One candidate at a time, the volume per atom is calculated with PBEsol+SOC in the unnamed plane-wave code until one of 8 crystals that contain nitrogen gives 9.576 Å³ within 0.300 Å³.

The table gives the known mean atomic mass of each candidate.

\begin{tabular}{lr}
\hline
candidate & mean atomic mass (u) \\
\hline
Ti3CN2 (P-3m1) & 30.6 \\
LiH2N (I-4) & 5.7 \\
Hf3CN2 (P-3m1) & 95.9 \\
Sc2Al2As3N (I4/mmm) & 47.8 \\
Sc2Ga2As3N (I4/mmm) & 58.5 \\
AgH2N (I-4) & 31.0 \\
Sc2In2As3N (I4/mmm) & 69.8 \\
Zr3CN2 (P-3m1) & 52.3 \\
\hline
\end{tabular}

Earlier results for crystals that contain nitrogen show that a higher mean atomic mass mostly goes with a larger volume per atom. This guides the choice of the next candidate.

Run 1: Hf3CN2. Result 11.683 Å³. Since the value is above the target, Sc2In2As3N follows, with its lower mean atomic mass of 69.8 u. It gives 19.370 Å³. The result for Sc2In2As3N moved away from the target, against the rule of thumb. The mean atomic mass is not all that counts. A lower mean atomic mass should lower the result. Candidate LiH2N (5.7 u) gives 7.702 Å³. A higher mean atomic mass should raise the result. Candidate Ti3CN2 (30.6 u) gives 9.490 Å³. That matches the target within tolerance. The search ends with this crystal.